Calculations at the PBE level with ABINIT 10.8.3 were used to find the biaxial strain in the (010) plane for which the band gap of Al3GaO6 (Cm) equals 3.074 eV to within 0.030 eV. Only the settings 0, +1.5, +3 and +4.5 % could be sampled in the calculations.

At 0 %, a value of 3.731 eV was obtained. The first run sat at the edge of the available settings and exceeded the target. The search therefore moved inward to +3 %, where the result was 3.295 eV. The target is reached at about +4.5 % according to a straight line through the last two results. At +4.5 %, the closest available setting, 3.071 eV was found. This is within the tolerance, and the search was therefore ended.